Tuning the volume per atom of GaInBi2O6 (P-6m2) through the pressure

This page records a search for the pressure that gives GaInBi2O6 (P-6m2) a volume per atom of 14.479 Å³, within 0.030 Å³. All runs were made with PET-OMat-S in UPET 0.3.1. Only the settings 0, 1.5, 3 and 4.5 GPa can be used for the runs.

A starting run at 0 GPa yields 14.848 Å³. Because pressure lowers the volume per atom, a value that is too high indicates on which side the next setting should lie. The setting 1.5 GPa was taken and yielded 14.687 Å³.

The linear estimate from the last two runs is about 3.4 GPa. At 3 GPa, the closest setting available, 14.535 Å³ is obtained. The search is continued in the same direction, to 4.5 GPa. This gives 14.392 Å³. The search ends without a setting inside the tolerance. Of the two neighbouring settings 3 GPa and 4.5 GPa, whose results enclose the target of 14.479 Å³, the closer one is 3 GPa, at 14.535 Å³. Linear interpolation between them places 14.479 Å³ at about 3.6 GPa.